The goal is a formation energy of −0.899 eV/atom, with a tolerance of 0.070 eV/atom. We go through 12 crystals that contain gallium one at a time and calculate the formation energy with r2SCAN in the unnamed code.

The following table lists the mean nearest-neighbour distance for each candidate, taken from earlier calculations.

| candidate | mean nearest-neighbour distance (Å) |
|---|---|
| Ti6GaSiB (P-6) | 2.4936 |
| Sc4GaN5 (R-3m) | 2.2149 |
| GaAlAs2 (I-42d) | 2.4565 |
| La2GaNi8Cu (P-6m2) | 2.5078 |
| Ga2GeS (I-42d) | 2.4195 |
| Ga4Sb3As (Amm2) | 2.5615 |
| AlGaO3 (I4/mcm) | 1.8773 |
| LiGa2 (fluorite) | 2.5521 |
| Al2GaSbAs2 (P3m1) | 2.4902 |
| LiGaTe2 (R3m) | 2.5954 |
| AlGa2In2P5 (Cm) | 2.4007 |
| Ga4Au (Ccce) | 2.6077 |

Among crystals that contain gallium, a larger mean nearest-neighbour distance mostly goes with a higher formation energy, according to earlier results. The search uses this to choose among the candidates.

For the first candidate, LiGa2, the calculation yields a formation energy of 0.015 eV/atom.

To bring the result down toward the target, we choose a smaller mean nearest-neighbour distance: Sc4GaN5 with 2.2149 Å, giving −1.776 eV/atom.

A linear estimate from the last two results points to a mean nearest-neighbour distance near 2.3800 Å. The closest remaining candidate is AlGa2In2P5, at 2.4007 Å, and it yields −0.492 eV/atom.

The search ends here without a match. The results so far and the search rule place the wanted crystal at mean nearest-neighbour distance between 2.2149 Å and 2.4007 Å, but none of the untried candidates falls in that range. The closest result is that of AlGa2In2P5, at −0.492 eV/atom.